Among 15 crystals of space group C2/m, which one has a density of 4.77 g/cm³, to within 0.30 g/cm³? Candidates are calculated one after the other with PET-OMAD-S in UPET. The following table lists the candidates and their known mean atomic mass.

| candidate | mean atomic mass (u) |
|---|---|
| BaSrCd4As4 | 97.43 |
| Ag2Mo3 | 100.72 |
| Ta3Nb4N7 | 72.32 |
| WSe3 | 105.19 |
| Zr4CN3 | 52.37 |
| Si2Ge | 42.93 |
| Al3Cu3Ru4 | 67.59 |
| YScAl2N4 | 30.48 |
| In3Au5O4 | 116.11 |
| YAl2InN4 | 39.21 |
| Sc7InN8 | 33.85 |
| KAg3Se2 | 86.77 |
| La2Al2Au6SiSn | 138.37 |
| CdCuS2 | 60.02 |
| Y6ScAlN8 | 44.84 |

In earlier results for crystals of space group C2/m, those with a higher mean atomic mass have mostly shown a higher density. The search makes use of this relation when selecting candidates.

Starting with Al3Cu3Ru4, the result obtained is 8.78 g/cm³. The value lies above the target. The search therefore moves to YScAl2N4, whose mean atomic mass of 30.48 u is lower, and obtains 4.80 g/cm³. YScAl2N4 meets the target with 4.80 g/cm³, after two runs.